Finding the share of Pb replaced by Sn that gives CsPbBr3 (cubic perovskite) a chosen density

We want the share of Pb replaced by Sn at which CsPbBr3 (cubic perovskite) has a density of 4.46 g/cm³. A deviation of up to 0.02 g/cm³ is acceptable. The calculations use PBEsol in GPAW 26.7.0. Runs are available only at 0, 33.3, 66.7 and 100 %.

First run: at 33.3 %, the result is 4.61 g/cm³.

This value is too high. One run does not show which way to go. So a second run is made at 66.7 %, and it gives 4.45 g/cm³.

That result is close enough to the target of 4.46 g/cm³. The search stops here.

Interpolation gives about 64.6 % as the setting for exactly 4.46 g/cm³.